PBE+D3(BJ) calculations in the unnamed code are used to find the biaxial strain in the (001) plane at which W2Mo2Te7Se (Pm) has an in-plane stress of 3.01 GPa, to within 0.30 GPa. The available settings are -2, -1, +1 and +2 %, and no runs can be made at other values.

First run at +1 %: 1.48 GPa.
So far the result is too low. Because more stretching needs more tensile stress, the search moves to +2 %. The result there is 3.01 GPa.
This meets the target within the tolerance, and no further runs are needed.